A search among crystals of space group R3m for a given elastic constant C33

Target: an elastic constant C33 of 164.97 GPa, within 4.00 GPa. Candidates: 11 crystals of space group R3m. Method: MACE-MPA-0 in MACE 0.3.16, one candidate per run.

The table lists the mean nearest-neighbour distance of each candidate, taken from earlier calculations.

| candidate | mean nearest-neighbour distance (Å) |
|---|---|
| Ga3In4As5P2 | 2.543 |
| Si9Ge | 2.369 |
| Al4GaSb2As3 | 2.517 |
| AlInAs2 | 2.519 |
| AlAgTe2 | 2.661 |
| Al2AsP | 2.403 |
| Al3CuAg | 2.690 |
| MgCuO2 | 1.967 |
| ScAlSb2O6 | 1.976 |
| TiNbCo8W2 | 2.464 |
| Zn2TeSe | 2.540 |

This trend holds for crystals of space group R3m in earlier results: a larger mean nearest-neighbour distance mostly means a lower elastic constant C33. It guides the next choice. First, AlInAs2: the elastic constant C33 is 117.31 GPa. Since the value is too low, we try Si9Ge. Its mean nearest-neighbour distance of 2.369 Å is smaller. The result is 170.58 GPa. A straight line through the last two results puts the target at a mean nearest-neighbour distance of about 2.385 Å. Of the remaining candidates, Al2AsP comes nearest, at 2.403 Å. It gives 162.34 GPa. Al2AsP yields 162.34 GPa, which meets the target. The search ends here.